## Finding the pressure for a target mean nearest-neighbour distance in MgCdSeS (P3m1)

This search concerns MgCdSeS (P3m1) and its mean nearest-neighbour distance. The target is 2.425 Å, with a tolerance of 0.004 Å. The setting to vary is the pressure, and the runs use PBEsol in VASP. The available settings are limited to 0, 1.5, 3 and 6 GPa.

A first calculation at 0 GPa yields 2.497 Å. The current value is too high. From physics, pressure usually brings the atoms closer together. The search therefore moves to 1.5 GPa. This run gives 2.475 Å. A linear estimate from the last two runs puts the target near 4.9 GPa. The closest setting that can be used is 6 GPa. The run there gives 2.422 Å. The result lies within the tolerance. The search took three runs in total.